The effective hole mass of GaSe (P-6m2) depends on the biaxial strain in the (11-20) plane. We look for the biaxial strain in the (11-20) plane at which it equals 0.207 mₑ, within 0.004 mₑ. All runs use LDA in GPAW. The geometries used here come from an earlier relaxation with HSE06+D3. The allowed settings are -2, -1, 0, +1 and +2 %, and no others.

A first calculation at +2 % yields 0.290 mₑ. The first setting lies at the end of the range. Its value is too high. So the search continues on the one side that is left, with +1 %. This gives 0.265 mₑ.

The linear estimate is -1.3 %. Of the available settings, -1 % is nearest. It yields 0.225 mₑ. A straight line through the last two runs reaches the target at about -1.9 %. The nearest available setting is -2 %. It gives 0.209 mₑ. The result agrees with the target 0.207 mₑ within the tolerance. We stop after four runs.